I searched 10 crystals of space group Pa-3 for a mean nearest-neighbour distance of 2.53 Å within 0.03 Å. The mean nearest-neighbour distance of each candidate was computed individually with r2SCAN in VASP.

The following table gives the known mean atomic mass for every candidate.

```
candidate	mean atomic mass (u)
PtN2	74
HfTe2	145
MgO2	19
WO2	72
GeN2	34
NiAs2	70
SiN2	19
CoAs2	70
RuSe2	86
RhSe2	87
```

Earlier results show a tendency among crystals of space group Pa-3: a higher mean atomic mass mostly goes with a larger mean nearest-neighbour distance. This served as a guide for the choice. A first calculation for SiN2 gave 1.61 Å. With the result too low, a higher mean atomic mass was called for, and RuSe2 (86 u) came next, giving 2.48 Å. A straight line through the last two results put the target at a mean atomic mass of about 90 u. Of the remaining candidates, RhSe2 came nearest (87 u) and gave 2.51 Å. That places the crystal within the tolerance, and the search among the candidates ended there.